Among 16 crystals of space group I-4, we look for a minimum direct gap of 4.5 eV, give or take 0.1 eV. The candidates are calculated one after another using PBE in GPAW 26.7.0.

From earlier calculations we already know the mean nearest-neighbour distance of each candidate:

| candidate | mean nearest-neighbour distance (Å) |
|---|---|
| HfGe2SnO8 | 1.862 |
| AlGa4As5 | 2.490 |
| In2CdTe4 | 2.843 |
| CaHfTiPbO6 | 2.109 |
| Ga2CdS4 | 2.359 |
| SnO2 | 1.960 |
| LiIn2AgTe4 | 2.797 |
| SiGeO4 | 1.668 |
| InCuGeS4 | 2.307 |
| ScAlCdTe4 | 2.707 |
| GaInCu2S4 | 2.350 |
| LiIn2AgS4 | 2.492 |
| AlGaCdTe4 | 2.688 |
| In2HgSe4 | 2.647 |
| Mg2SiGeN4 | 1.871 |
| LiIn2AgSe4 | 2.609 |

Among crystals of space group I-4, a larger mean nearest-neighbour distance has mostly gone with a smaller minimum direct gap in earlier results, which helps us decide what to try.

Our first calculation is for In2HgSe4, and it gives a minimum direct gap of 0.6 eV.

We need to go up, so we try a smaller mean nearest-neighbour distance: SiGeO4 at 1.668 Å, which gives 4.6 eV.

That lies close enough to 4.5 eV, so this is the crystal the search was meant to find.